### A search among crystals of four elements for a given effective hole mass

We ask which of 8 crystals of four elements has an effective hole mass of 0.93 mₑ, within 0.03 mₑ, and calculate the effective hole mass one candidate at a time with PBE in GPAW.

Each candidate already has a calculated band gap, shown in the table.

| candidate | band gap (eV) |
|---|---|
| Al2InAsP2 (I-4m2) | 1.576 |
| CsGeI2Cl (Pmmm) | 1.834 |
| BaZrAl2O6 (R32) | 3.048 |
| SiGe2SnO8 (C2/c) | 1.467 |
| CsGeI2Br (Fmmm) | 1.425 |
| AlGaB4As6 (Cm) | 0.316 |
| Al2GaB3P6 (Cm) | 0.636 |
| AlGa2As2P (P3m1) | 0.821 |

Among crystals of four elements, a larger band gap mostly goes with a larger effective hole mass, according to earlier results. The search uses this to pick the next candidate.

1. Our first calculation, on AlGa2As2P, returns 0.13 mₑ.
2. Too low. The next candidate, BaZrAl2O6, has a larger band gap (3.048 eV) and yields 1.11 mₑ.
3. Too high. The next candidate, Al2InAsP2, has a smaller band gap (1.576 eV) and yields 0.24 mₑ.
4. The value falls short, so we move to CsGeI2Cl, with a larger band gap of 1.834 eV. It returns 0.41 mₑ.

The screening stops at this point. For the target of 0.93 mₑ, the results so far and the guiding rule call for a band gap between 1.834 eV and 3.048 eV. None of the candidates still untried lies in that interval. Of the crystals computed, BaZrAl2O6 comes closest, with 1.11 mₑ.